The goal is a Poisson's ratio of 0.4422 for Au (fcc), within 0.0005. The setting varied is the pressure. Calculations use PET-OMAD-S in UPET. Only the settings 0, 3, 6 and 12 GPa are available for runs.

The starting setting is 0 GPa. The calculated value there is 0.4473. With 3 GPa, the second run gives 0.4425. It is chosen because the first run, made at the end of the range, gave a value that is too high. Only one side of the range was left to search. The target of 0.4422 is met at 3 GPa, with 0.4425.